We look for a band gap of 1.94 eV, to within 0.10 eV, among 13 crystals that contain nitrogen, calculating the candidates one by one with RPBE in SIESTA. We took the crystal structures as relaxed beforehand with PBEsol. Each candidate comes with a known mean atomic mass, as listed below.

\begin{tabular}{lrr}
\hline
candidate & structure & mean atomic mass (u) \\
\hline
Hf3Si2GeN8 & Pm & 55.5 \\
InAlN2 & P3m1 & 42.5 \\
Y6ScAlN8 & C2/m & 44.8 \\
Ge3N4 & I-43d & 39.1 \\
AlGaIn4N6 & P3m1 & 53.3 \\
Al5InN6 & P31m & 27.8 \\
ZnGeN2 & P2\_1/c & 41.5 \\
Al2Ga5As6N & Cm & 61.9 \\
Al2Ga3InN6 & Cm & 38.5 \\
ZrTi3MoN5 & R3m & 40.1 \\
AlN & zinc blende & 20.5 \\
Sc4GaInN6 & Pm & 37.4 \\
ScGa2In3N6 & Cm & 51.1 \\
\hline
\end{tabular}

Previous results for crystals that contain nitrogen point to a simple trend, in which those with a higher mean atomic mass mostly have a smaller band gap. The choice of candidates follows this trend.

Our first choice is ZrTi3MoN5. Its band gap is 0.00 eV.

Too low, so we move to a lower mean atomic mass and try AlN (20.5 u). Its result is 3.36 eV.

Drawing a straight line through the last two points, we expect the target at a mean atomic mass of roughly 28.8 u. Al5InN6, with 27.8 u, is nearest among those left. Its result is 3.30 eV.

That is too high, so next comes a crystal with a higher mean atomic mass: Ge3N4, whose mean atomic mass is 39.1 u. It gives 2.03 eV.

With this result inside the tolerance, the search has found its crystal after four runs.